**Share of Hg replaced by Be as a control on the Young's modulus of HgTe (zinc blende)**

Which share of Hg replaced by Be gives HgTe (zinc blende) a Young's modulus of 98.7 GPa, within 3.0 GPa? We answer this with PBEsol calculations in VASP. The answer has to come from a fixed set of settings, because runs are possible only at 0, 25, 75 and 100 %.

We begin at 0 %, which gives 38.0 GPa. Our first choice is the setting at one end of the range, and the result is too low. Only one side is left to search. We continue with 75 %, which gives 72.5 GPa. The direction is right and the step too short, so we continue to 100 % and obtain 99.7 GPa. We are now within the tolerance, so no further run is needed. The search takes three runs in total.